Which of 9 crystals that contain arsenic has a formation energy of -1.6591 eV/atom, within 0.0600 eV/atom? To answer this, the candidates are calculated one at a time with MACE-MPA-0+D3(BJ) in MACE 0.3.16.

Below, the mean nearest-neighbour distance of each candidate is given. All values stem from earlier calculations.

| candidate | mean nearest-neighbour distance (Å) |
|---|---|
| In4CdAs4Se (R3m) | 2.64 |
| Al6GaInAs8 (P1) | 2.46 |
| AlInBAs2P (C222_1) | 2.29 |
| InAs (zinc blende) | 2.65 |
| Nb2PbAs2O9 (I4/mmm) | 2.02 |
| In4Sb3As (Cm) | 2.74 |
| Al3In3Sb2AsP3 (P31m) | 2.52 |
| Al3In3Sb2As2P2 (Cm) | 2.49 |
| Cs3RbAs4O8 (Pm) | 2.07 |

For crystals that contain arsenic, a larger mean nearest-neighbour distance mostly goes with a higher formation energy. The search uses this as a guide.

Nb2PbAs2O9 is the first candidate. Its formation energy is -1.9222 eV/atom.

This is too low. So the next candidate should have a larger mean nearest-neighbour distance. It is Cs3RbAs4O8, with a mean nearest-neighbour distance of 2.07 Å. It gives -1.6821 eV/atom.

So this crystal meets the target of -1.6591 eV/atom. The search stops.